Screening crystals that contain sodium for a target elastic constant C13

Target: an elastic constant C13 of 13.0 GPa, within 1.0 GPa. Candidates: 8 crystals that contain sodium. Method: PBEsol in the unnamed plane-wave code, one candidate at a time.

For each candidate, the mean nearest-neighbour distance is known from earlier calculations. The table shows these values.

| candidate | structure | mean nearest-neighbour distance (Å) |
|---|---|---|
| NaAsSe2 | R-3m | 2.77 |
| NaAu2 | P6/mmm | 2.78 |
| NaMgBi | P4/nmm | 3.06 |
| Na2TaNbO6 | R3 | 2.01 |
| NaAlS2 | I-42d | 2.39 |
| NaMgAs | P4/nmm | 2.78 |
| NaMgP | P4/nmm | 2.69 |
| NaMgSb | P4/nmm | 2.98 |

The choice follows a trend seen in earlier results for crystals that contain sodium. When the mean nearest-neighbour distance is larger, the elastic constant C13 is mostly lower. First candidate: NaAsSe2. Result: 26.0 GPa. The result is above the target. Next is NaMgSb, whose mean nearest-neighbour distance is larger, at 2.98 Å. It gives 15.5 GPa. By a straight line through the last two points, the target lies at a mean nearest-neighbour distance near 3.03 Å. We pick NaMgBi, with 3.06 Å. It gives 13.5 GPa. This is the crystal the search looked for.